The aim of this search is to find the share of Ga replaced by In at which the formation energy of Ga3AsP2 (Cc) reaches −0.249 eV/atom, within 0.008 eV/atom. The question is answered with PET-OMat-S calculations in UPET 0.3.1. For this question, the available settings are 0, 33.3, 66.7, 83.3 and 100 %. Runs at any setting in between cannot be made.

The initial run is made at 66.7 % and gives −0.273 eV/atom.

This falls short of the target. To learn which way the setting has to go, a second run is made at 83.3 %, giving −0.248 eV/atom. The value now agrees with the target of −0.249 eV/atom within the tolerance, and the search is complete after two runs.